## Which of the crystals of space group Cm reaches a chosen volume per atom

Among 15 crystals of space group Cm, we seek a volume per atom of 25.15 Å³, allowing a deviation of 0.60 Å³. Calculations with LDA in VASP proceed one candidate at a time.

The table below gives the known mean atomic mass of each candidate.

```
candidate,mean atomic mass (u)
InNiSn,97.41
Mo2SeS3,61.18
Si7Ge8C,49.35
Cd6TeSe2S3,88.02
ScIn3N4,55.68
Sc2HfGeO7,41.18
Ga3InN4,47.50
AlGa2InP4,50.64
Sc3AlGaIn3N8,43.01
HfSnSeS3,78.73
Zn5CdTe3Se3,88.25
Mg2ZnCd3O6,45.60
AlGa2InSb4,96.04
NiCuRh2,82.01
CdCu5O6,43.84
```

Among crystals of space group Cm, a higher mean atomic mass mostly goes with a larger volume per atom, as earlier results show. The search uses this relation to choose its candidates. We begin with AlGa2InSb4, which gives 29.44 Å³. Since the result exceeds the target, the next candidate has a lower mean atomic mass. We take NiCuRh2 (82.01 u) and find 12.03 Å³. From a linear estimate through the last two points, the target requires a mean atomic mass near 92.58 u. The nearest remaining candidate is Zn5CdTe3Se3, at 88.25 u, which gives 25.27 Å³. The result meets the target of 25.15 Å³, so this crystal is the one sought.